We sought the share of Ga replaced by In at which the mean nearest-neighbour distance of GaN (wurtzite) reached 1.943 Å to within 0.004 Å, using r2SCAN calculations in the unnamed plane-wave code. Runs were possible only at 0, 12.5, 50, 75 and 100 %.

The search began at 100 %, with a result of 2.161 Å. With the first run at one end of the range and its value too high, the remaining settings all lay on one side. We ran 75 % next and obtained 2.026 Å. A straight line through the last two runs reached the target at about 60 %. The nearest available setting was 50 %, which gave 2.000 Å. The direction was right but the step too small, so we tried 12.5 %. This gave 1.955 Å. From a straight line through the last two points, the target lay at about 2 %. The run at 0 %, the nearest setting, gave 1.946 Å. This was within the tolerance, and the search ended after five runs.